The question is which biaxial strain in the (010) plane gives HfTiSi2O8 (Pmmm) an effective electron mass of 0.77 mₑ, with a tolerance of 0.01 mₑ. Runs with r2SCAN in VASP settle it. The setting must come from the list -4.5, -3, -1.5 and 0 %, as these are the only values at which a run is possible.

The first run, at 0 %, gives 0.90 mₑ. With the first run at the outermost setting and its value too high, all remaining settings lie on a single side. The calculation therefore continues with -1.5 %, which yields 0.83 mₑ. Drawing a straight line through the last two results, we expect the target at about -2.8 %. The nearest setting we can use is -3 %, which yields 0.77 mₑ. Here the result reaches the target of 0.77 mₑ within the tolerance, and the search ends.